We determine the biaxial strain in the (001) plane at which the in-plane stress of Si (Ia-3) reaches -1.822 GPa within 0.400 GPa, using LDA calculations in SIESTA. We considered exclusively the values -2, -1, +1 and +2 %.

A first calculation at -2 % returns -4.232 GPa.

At this stage the result is too low. It is known that more stretching needs more tensile stress. The search therefore moves to +1 %, which yields 1.754 GPa.

The linear estimate from the last two runs is about -0.8 %. At -1 %, nearest to it, the result is -1.918 GPa.

This meets the target: at -1 %, the value is -1.918 GPa, after three runs.

The table below collects every run reported here, ordered as carried out.

| strain (%) | in-plane stress (GPa) |
|---|---|
| -2 | -4.232 |
| 1 | 1.754 |
| -1 | -1.918 |